We searched for the shear strain between [1-100] and [11-20] that gave AlGaSbAs (R3m) a band gap of 0.426 eV, within 0.010 eV. The calculations used PBE in Quantum ESPRESSO. We did not relax the structures here. That had been done earlier with PBEsol. We could run the calculations at 0, +1.5, +3 and +4.5 % and at no other settings.

A first run at +4.5 % came out at 0.218 eV. The first run had used the setting at one end of the range. Its result was too low. Only settings on one side were left. The next was +3 %. It gave 0.292 eV. A linear estimate put the target at about +0.3 %. The next run used 0 %, the nearest setting. Result: 0.425 eV. This was within the tolerance. The search stopped.